The aim was to find the share of Sb replaced by S for which GaIn3Sb4 (Cm) has a lattice parameter a of 15.27 Å, to a tolerance of 0.03 Å. Calculations were carried out with optB88-vdW in SIESTA 5.4.2. Runs are available at 0, 6.25, 12.5 and 25 % and at no other settings.

The first run was performed at 0 % and gave 15.35 Å. An extreme setting was used for the first run, and its value exceeded the target. The remaining candidates therefore all lay to one side of it. Moving to 12.5 % gave 15.18 Å.

From a linear estimate through the last two runs, the target should be reached at roughly 5.9 %. At 6.25 %, the closest accessible setting, the value was 15.25 Å. With this value inside the tolerance, the search was concluded.

All of the runs discussed so far are collected in the following table, in the sequence in which they were performed.

```
share replaced (%),a (Å)
0,15.35
12.5,15.18
6.25,15.25
```